Choosing the strain along [100] under uniaxial stress that gives MgZn2Te3 (Cm) a target minimum direct gap

We want the strain along [100] under uniaxial stress that brings the minimum direct gap of MgZn2Te3 (Cm) to 2.07 eV, with a tolerance of 0.01 eV. To find it, we run calculations with GLLB-SC in GPAW at several settings. The atomic positions and cell shapes were taken from a relaxation with r2SCAN. The available settings are limited to 0, +1, +2 and +3 %.

The first run, at +1 %, gives 2.10 eV. That is too high. From one run we cannot tell which way to go, so we try +3 % next. It gives 2.04 eV. A straight line through the last two runs reaches the target at about +2.0 %. The nearest available setting is +2 %, and it gives 2.07 eV. This is within the tolerance, so the search ends here.